Determination of the pressure that yields a prescribed volume per atom in Si (diamond)

Calculations with PBE in CP2K 2026.2 are used to find the pressure for which Si (diamond) attains a volume per atom of 19.2 Å³, to within 0.1 Å³. The settings considered here are restricted to 0, 1.5, 3, 4.5 and 6 GPa.

An initial run is made at 0 GPa and results in 20.4 Å³. It is known that pressure lowers the volume per atom. With the current value too high, the calculation was therefore repeated at 3 GPa, which yielded 19.8 Å³. A linear estimate from the last two runs places the target near 6.0 GPa. The closest setting available is 6 GPa, and it yields 19.2 Å³. With 19.2 Å³ at 6 GPa, the target is met within the tolerance.